This search sought the biaxial strain in the (111) plane giving SrZrO3 (cubic perovskite) a density of 5.292 g/cm³, within 0.010 g/cm³. All runs used WC with SIESTA 5.4.2. Runs were possible only at 0, +1, +2 and +3 %.

At 0 %, the first run gave 5.314 g/cm³. It is known that stretching a crystal usually lowers its density. Because the current value was too high, +1 % was chosen next. It gave 5.252 g/cm³. Between 0 % and +1 %, adjacent among the available settings, the result passed through 5.292 g/cm³. Neither run was within the tolerance, however. The best was 0 % (5.314 g/cm³). Linear interpolation placed the target at roughly +0.4 %.